# A search over crystals that contain nickel for a given volume per atom

The question here is which of 8 crystals that contain nickel has a volume per atom of 17.4 Å³, within 0.2 Å³. The volume per atom is calculated with PBE in VASP, one candidate at a time. Here are the candidates with their mean atomic masses, which are known in advance:

| candidate | structure | mean atomic mass (u) |
|---|---|---|
| FeNiTeSe | P-6m2 | 80.28 |
| Tb3Ni13B2 | P6/mmm | 70.08 |
| LaCoNi2B | Imma | 65.21 |
| HfNi2 | cubic Laves | 98.63 |
| Mn2NiAuAs2 | R3m | 85.90 |
| SrGa8Ni4 | I4/mmm | 67.71 |
| Mn2NiAuPb2 | R3m | 129.99 |
| NiCuB | Fdd2 | 44.35 |

In earlier results for crystals that contain nickel, the ones with a higher mean atomic mass were mostly also the ones with a larger volume per atom, and that guided the order of the search.

The first candidate was LaCoNi2B, with a volume per atom of 14.4 Å³. Since the result is below the target, I moved to a higher mean atomic mass and took FeNiTeSe (80.28 u), which gave 17.5 Å³. That matches the target of 17.4 Å³ within the tolerance, so this is the crystal I was looking for. It took two runs to find it.